## Tuning the in-plane stress of Sn (diamond) by biaxial strain in the (110) plane

The question is which biaxial strain in the (110) plane gives Sn (diamond) an in-plane stress of 0.42 GPa, within 0.09 GPa. It was answered by calculations with r2SCAN in VASP. Calculations are available only at the following settings: -1, -0.5, +0.5 and +1 %.

Starting from -0.5 %, the first result is -0.44 GPa. The value so far is too low. Since more stretching needs more tensile stress, the next setting to try is +0.5 %, which gives 0.44 GPa. That is close enough to the target of 0.42 GPa, and the search ends.